Which of 11 crystals of space group Pmm2 that contain silver has a Debye temperature of 222.67 K, within 5.00 K? We calculate the Debye temperature for one candidate at a time, with PET-MAD-S 1.6 in UPET.

The mean atomic mass of every candidate is already known:

<table>
<tr><th>candidate</th><th>mean atomic mass (u)</th></tr>
<tr><td>InCuAg2</td><td>98.53</td></tr>
<tr><td>Ag2AuPd</td><td>129.78</td></tr>
<tr><td>In2CuAg</td><td>100.26</td></tr>
<tr><td>TlCdAg2</td><td>133.13</td></tr>
<tr><td>Cu2AgPt</td><td>107.51</td></tr>
<tr><td>AlAg6Bi</td><td>110.40</td></tr>
<tr><td>Ag6SnBi</td><td>121.86</td></tr>
<tr><td>ZnAg6Sn</td><td>103.91</td></tr>
<tr><td>Al2CuAg</td><td>56.34</td></tr>
<tr><td>InAg6Bi</td><td>121.38</td></tr>
<tr><td>Ag3Au3Sn2</td><td>143.99</td></tr>
</table>

For crystals of space group Pmm2 that contain silver, earlier results suggest that the Debye temperature is mostly lower when the mean atomic mass is higher. We let this guide the search.

First comes Ag6SnBi: 155.76 K. The result is below the target, so we move to a lower mean atomic mass. The crystal InCuAg2, at 98.53 u, gives 223.47 K. That matches 222.67 K closely enough, and we have found our crystal.